# Selecting from crystals of space group Cm by minimum direct gap

Using TPSS in Quantum ESPRESSO, the minimum direct gap is calculated for candidates from 11 crystals of space group Cm in turn until one lies within 0.1 eV of 2.5 eV. All structures had previously been relaxed with r2SCAN.

The mean atomic mass is already known for every candidate and is listed below.

| candidate | mean atomic mass (u) |
|---|---|
| K2TaNbO6 | 45 |
| Zr3Hf3N4O6 | 60 |
| Ta2O5 | 63 |
| ZnSiO3 | 28 |
| MgSiO3 | 20 |
| BaSrTi2O6 | 42 |
| B4PN3 | 15 |
| LaYSc2O6 | 41 |
| Sr4IBr7 | 86 |
| MgZnO2 | 30 |
| Ca4IBr7 | 71 |

Earlier results for crystals of space group Cm show that those with a higher mean atomic mass mostly have a larger minimum direct gap. This guides the choice of the next candidate.

1. Starting with ZnSiO3, the result is 1.1 eV.
2. Below target. Next is Zr3Hf3N4O6, chosen for its higher mean atomic mass (60 u), with the result 3.1 eV.
3. Joining the two most recent results by a straight line indicates a mean atomic mass of about 50 u. Among those left, K2TaNbO6 (45 u) lies nearest and gives 2.6 eV.

The value falls inside the tolerance. This is the crystal the search was for.